**Finding the pressure that gives TiSi (Pnma) a set lattice parameter a**

The task: find the pressure that gives TiSi (Pnma) a lattice parameter a of 6.463 Å, within 0.005 Å. We calculate with PBE in VASP. The runs exist for 0, 2, 4 and 6 GPa, and for no other settings.

We start at 0 GPa. The result is 6.530 Å. Our current result is too high. Because pressure usually shortens the lattice parameters, we choose 2 GPa next. That run gives 6.494 Å. A straight line through the last two runs reaches the target at about 3.7 GPa. The nearest available setting is 4 GPa. It gives 6.460 Å. This is close enough. We end the search here.